This search goes through 13 crystals of space group P-6m2 until one reaches a volume per atom of 13.8 Å³ within 1.0 Å³. Calculations use PBE in the unnamed code, one candidate at a time. Known values of the mean atomic mass for the candidates:

| candidate | mean atomic mass (u) |
|---|---|
| Mn2Al2Cu | 45.48 |
| ZrTa3N4 | 86.26 |
| TiO2 | 26.62 |
| AlInAsP3 | 51.61 |
| K2In2Ag3 | 90.21 |
| HfNb3F | 95.24 |
| Si4N | 25.27 |
| B2C | 11.21 |
| Ga2PdTe3 | 104.78 |
| LiBBr4 | 56.23 |
| Be2P | 16.33 |
| P | 30.97 |
| Co2Sn | 78.86 |

Previous results for crystals of space group P-6m2 show mean atomic mass and volume per atom rising together in most cases, with a higher mean atomic mass usually paired with a larger volume per atom. This guides the selection. Starting with Ga2PdTe3, we obtain a volume per atom of 29.1 Å³. Too high. The next candidate, Mn2Al2Cu, has a lower mean atomic mass of 45.48 u and gives 15.5 Å³. A straight line through the last two results puts the target at a mean atomic mass of about 38.07 u. Of the remaining candidates, P comes nearest (30.97 u) and gives 17.7 Å³. This runs against the rule of thumb. The result for P lies further from the target, so the mean atomic mass does not tell the whole story. Since the value is too high, we choose Be2P, whose mean atomic mass is lower at 16.33 u. The result is 14.1 Å³. This crystal meets the target of 13.8 Å³ within tolerance, so the search stops.